## Screening of crystals of four elements for a chosen value of the effective hole mass

Using VASP at the LDA level, I search 9 crystals of four elements for an effective hole mass of 3.076 mₑ, with a tolerance of 0.060 mₑ, calculating one candidate at a time. All structures were relaxed with r2SCAN prior to the calculations reported here. The minimum direct gap of each candidate is known from earlier calculations and is listed in the table below.

| candidate | structure | minimum direct gap (eV) |
|---|---|---|
| Hf2SiGeO8 | Imm2 | 2.39 |
| SiGeSn4O8 | P3m1 | 1.50 |
| Al5GaSb2P4 | Cm | 0.58 |
| BeCdSeS | Pmm2 | 1.37 |
| Ba2ZnGe2O7 | P-42_1m | 3.26 |
| MgInAsSe | R3m | 0.43 |
| AlGaIn4N6 | Cm | 0.65 |
| SrTiAl2O6 | P4/mmm | 0.83 |
| Zn4Te2SeS | P3m1 | 0.31 |

Since earlier results for crystals of four elements mostly pair a larger minimum direct gap with a larger effective hole mass, I use the minimum direct gap to pick which candidate to try.

For the first candidate, BeCdSeS, the calculation gives 0.326 mₑ. Since the value is too low, the next candidate should have a larger minimum direct gap. I take Ba2ZnGe2O7 (3.26 eV), which yields 3.045 mₑ. I therefore take this crystal as the one I was looking for, since its result meets the target within the tolerance. In total I made two runs.